## Density of states near the Fermi level of CoNiSi2 (Pmn2_1) as a function of thickness of a film with (100) faces

To locate the thickness of a film with (100) faces that brings the density of states near the Fermi level of CoNiSi2 (Pmn2_1) to 0.59 states/eV per atom (tolerance 0.01 states/eV per atom), we carried out a series of PBE calculations with GPAW 26.7.0. Calculations are available only at the following settings: 4.8, 6.3, 7.9 and 9.5 Å.

The search started at 6.3 Å with a result of 0.51 states/eV per atom.

This lies below the target. A second run at 7.9 Å, needed to determine the direction of change, yields 0.50 states/eV per atom.

Since the last step increased the deviation, we turned to the other side, at 4.8 Å, which gives 0.59 states/eV per atom.

The tolerance is thus satisfied, and the search terminates after three runs.